At which pressure does the band gap of TlBr (rock salt) come to 1.53 eV, within 0.08 eV? This is determined here by calculations with PBEsol, carried out in the unnamed code. Runs can be performed at -2, -1, 0, 0.9, 2.1, 4.5, 9 and 15 GPa, and at no settings in between.

We start at 0 GPa, where the calculation yields 1.84 eV. This is too high, and a single run does not show which direction to go, so a second run is made at 2.1 GPa. It gives 1.48 eV. Since this falls within the tolerance, the search is finished. Interpolation between the calculated runs gives about 1.808 GPa as the setting for exactly 1.53 eV.